# The minimum direct gap of crystals that contain nitrogen and the choice of a crystal

Calculations with PBEsol in GPAW are used to find which of 10 crystals that contain nitrogen has a minimum direct gap of 0.6 eV, within 0.1 eV. They are made for one candidate at a time. Before these calculations were made, the structures were relaxed with PBE, a different method. The following table lists the known mean atomic mass of every candidate.

| candidate | mean atomic mass (u) |
|---|---|
| ZrSiN2O (Cc) | 32.7 |
| Si2GeN4 (Cc) | 26.4 |
| Sr2NbInN4 (C2/m) | 54.9 |
| YAlInN3 (Cm) | 45.5 |
| HfSiGe4N8 (C2/m) | 43.5 |
| Si3Ge3N8 (P-6) | 29.6 |
| ZrSi2Ge3N8 (Pm) | 34.1 |
| Sr2InSbN4 (C2/m) | 58.5 |
| LiSi2N3 (Cmc2_1) | 17.5 |
| Al3BN4 (Pm) | 18.5 |

Earlier results for crystals that contain nitrogen show that those with a higher mean atomic mass mostly have a smaller minimum direct gap. This guides the choice of the next candidate.

Starting with Al3BN4, we find a minimum direct gap of 4.1 eV.

Since the value is too high, the next candidate is YAlInN3, with a higher mean atomic mass of 45.5 u. Its result is 1.2 eV.

A straight line through the last two points meets the target at a mean atomic mass of about 51.1 u. The nearest candidate left, Sr2NbInN4 with 54.9 u, gives 1.0 eV.

Too high. Following the rule of thumb, we choose Sr2InSbN4, whose mean atomic mass of 58.5 u is higher, and find 0.6 eV.

Since the result is within the tolerance, the search has found its crystal.